## Searching among single layers for a chosen ionisation energy

In this example we have 11 single layers and want to find one whose ionisation energy is 5.1 eV, within 0.1 eV. The ionisation energy is calculated for one candidate at a time, using PBE in ABINIT. It is important to know that the atomic positions and cell shapes came from an earlier relaxation with PBEsol. For each candidate we also know the band gap from previous calculations. These values are collected in the following table.

```
candidate  band gap (eV)
BiSbBr6             2.59
AlBP2               1.67
CdHgCl4             2.82
InSe                1.77
In2Te3              0.70
AlBSb2              0.67
WMoSe4              1.54
AlP                 2.36
BP                  0.90
AgBr                1.84
KBiCl4              2.76
```

Earlier work on single layers shows a trend that helps here, since a larger band gap tends to come with a higher ionisation energy. Following this trend, we can pick the next candidate more sensibly. To get started, we calculate In2Te3 and obtain 4.8 eV. The result is too low. Following our rule, we turn to WMoSe4, which has a larger band gap of 1.54 eV, and obtain 5.2 eV. That is close enough to 5.1 eV, which makes this crystal the one we wanted. We needed two runs to find it.